## Finding the biaxial strain in the (0001) plane that gives Ga3AlN4 (P3m1) the wanted band gap

We look for the biaxial strain in the (0001) plane that brings the band gap of Ga3AlN4 (P3m1) to 3.64 eV, to within 0.02 eV, calculating with HSE06@PBE in GPAW. We took the crystal structures as relaxed beforehand with PBEsol. Only the settings 0, +1, +2 and +3 % were available for the calculations.

Starting with +2 %, we get 3.39 eV. The value is below the target. With only one run we cannot tell which direction helps, so we try +3 % as well, which gives 3.21 eV. The straight line through the last two points meets the target at roughly +0.6 %. At +1 %, the closest available setting, the result is 3.56 eV. The direction was right, the step too small. At 0 %, further on, the result is 3.65 eV. The result is within the tolerance, so the search is complete after four runs in total. Interpolation between the runs puts the point of exactly 3.64 eV at about +0.11 %.

The runs discussed so far are summarised below in the order in which they were performed.

```
strain (%)  band gap (eV)
2                    3.39
3                    3.21
1                    3.56
0                    3.65
```